# Screening films that contain cadmium for a target ionisation energy

Among 10 films that contain cadmium, I looked for one with an ionisation energy of 5.226 eV within 0.030 eV, calculating the ionisation energy with PBE in SIESTA for one candidate at a time.

Earlier calculations provide the mean nearest-neighbour distance for each of the candidates. These values are collected in the table below.

| candidate | crystal structure | film | mean nearest-neighbour distance (Å) |
|---|---|---|---|
| Cd2SeS(11-20) | R-3m | 4.0 Å | 2.55 |
| ScInCdO4(11-20) | R3m | 3.5 Å | 2.07 |
| CdPbSeS(10-10) | P6_3mc | 3.6 Å | 2.66 |
| ZnCdSeS(11-20) | P3m1 | 6.2 Å | 2.41 |
| Zn4CdTe5(100) | I-4m2 | 4.4 Å | 2.65 |
| CdZnS2(11-20) | R3m | 7.9 Å | 2.38 |
| CdS(10-10) | wurtzite | 3.6 Å | 2.49 |
| Cd2PCl(11-20) | P3m1 | 6.4 Å | 2.53 |
| CdF2(111) | fluorite | 12.7 Å | 2.38 |
| Cd4HgS5(100) | I-4m2 | 6.3 Å | 2.53 |

I chose candidates using a trend seen in earlier results for films that contain cadmium: those with a larger mean nearest-neighbour distance mostly have a lower ionisation energy.

My first calculation was for ZnCdSeS(11-20), giving 5.903 eV. Since the result is above the target, the next candidate was Cd2SeS(11-20), with a larger mean nearest-neighbour distance of 2.55 Å. This gave 5.245 eV. This crystal is therefore the one I was looking for.